Using Quantum ESPRESSO with PBEsol, runs for AlGaIn2O6 (R3) at different values of biaxial strain in the (0001) plane are made until the band gap comes within 0.01 eV of 2.08 eV. Relaxation of the structures was done separately, with PBE, ahead of these runs. Runs can be done at -3, -2, -1 and 0 % only.

First run at 0 %: 1.88 eV. Undershoot on run one, taken at the limit of the settings. Moving inward to -2 %, the value is 2.06 eV. Right direction, too short a step. Moving on to -3 % gives 2.12 eV. Neither -3 % nor -2 % comes within tolerance of the target, although the two neighbours bracket 2.08 eV. Of the two, -2 % is closer, at 2.06 eV. By linear interpolation the target would sit at about -2.3 %.

The table below collects every run so far, in order of execution.

| strain (%) | band gap (eV) |
|---|---|
| 0 | 1.88 |
| -2 | 2.06 |
| -3 | 2.12 |